## Tuning the electron affinity of CdTe (zinc blende) by thickness of a film with (110) faces

Target: an electron affinity of 3.59 eV (within 0.01 eV) for CdTe (zinc blende). The thickness of a film with (110) faces is varied and each setting is calculated with HSE06@PBE in GPAW. The geometries were relaxed with LDA prior to these calculations. The entries for this crystal cover 6.8, 9.1, 11.3 and 13.6 Å and no other settings.

At 6.8 Å, the starting point, the result is 3.39 eV. A value below the target at the end of the range leaves only one direction open. The run with 9.1 Å comes next and gives 3.42 eV. Continuing in the same direction, the run at 11.3 Å gives 3.50 eV. Since the last step fell short in the right direction, the search moves on to 13.6 Å. The result is 3.59 eV. The result meets the target of 3.59 eV within the tolerance. The search is complete.